Choosing the share of Te replaced by S for a set volume per atom in BaTe3 (P-42_1m)

This search looks for the share of Te replaced by S that gives BaTe3 (P-42_1m) a volume per atom of 32.4 Å³ ± 0.3 Å³. The runs are made with PBEsol in GPAW. Runs are possible only at 0, 33.3, 66.7, 83.3 and 100 %.

A first calculation at 33.3 % yields 31.6 Å³.

This is too low. One run does not show which way to go, so a second run follows at 66.7 %. It gives 25.7 Å³.

The step went the wrong way. Next is 0 %, on the opposite side. It gives 33.0 Å³.

Neither 0 % nor 33.3 % gives a result within the tolerance. They are neighbours, and 32.4 Å³ lies between their results. The nearest is 0 %, with 33.0 Å³. A straight line between the two reaches the target at about 14 %.